At which biaxial strain in the (001) plane does the volume per atom of ZrTi3V2N6 (Pmm2) reach 9.700 Å³, within 0.020 Å³? Calculations with PET-MAD-S 1.6 in UPET answer this. Runs are possible only at -1.6, -0.8, 0, +0.8 and +1.6 %.

The search begins at +1.6 %, with a result of 9.904 Å³.

The value so far is too high. Since stretching a crystal usually gives it more volume, the next run moves to 0 %, which gives 9.704 Å³.

This falls within the tolerance, so the search for 9.700 Å³ ends with two runs.